Finding the isotropic strain that gives PbS (Cmcm) the wanted pressure

For PbS (Cmcm), the pressure should come to -1.4 GPa, within 0.4 GPa, and the task is to find the isotropic strain that does this. Calculations are made with r2SCAN+rVV10 in the unnamed code. The setup allows runs at -1.83, -1, +0.43, +1.31, +3.71 and +5.4 %, with no settings in between or beyond these.

Starting at +3.71 %, the calculation gives -3.5 GPa. So far the result is too low. It is known that compressing the lattice raises the pressure. That points to +1.31 % as the next setting, and it gives -1.5 GPa. The result is within the tolerance, so no further runs are needed. The search took two runs in total.